Our target is a uniaxial stress of -0.53 GPa for MnCu3 (Cmmm), within 0.10 GPa. We vary the strain along [010] under uniaxial stress and calculate each setting with PBEsol in VASP. We treat the settings as a discrete list: -1.5, -0.75, +0.75 and +1.5 %. A run at any value outside this list is not possible.

Our first setting is +1.5 %. It gives 1.24 GPa. So far the result is too high. We know that more stretching needs more tensile stress. This points us to +0.75 %, and the run there gives 0.62 GPa. The last two runs, joined by a straight line, put the target at about -0.64 %. We take -0.75 % as the nearest setting and find -0.58 GPa. We are now within the tolerance, so no further run is needed. The search takes three runs in total.

Here are all the runs from this section, in the order we carried them out.

| strain (%) | uniaxial stress (GPa) |
|---|---|
| 1.5 | 1.24 |
| 0.75 | 0.62 |
| -0.75 | -0.58 |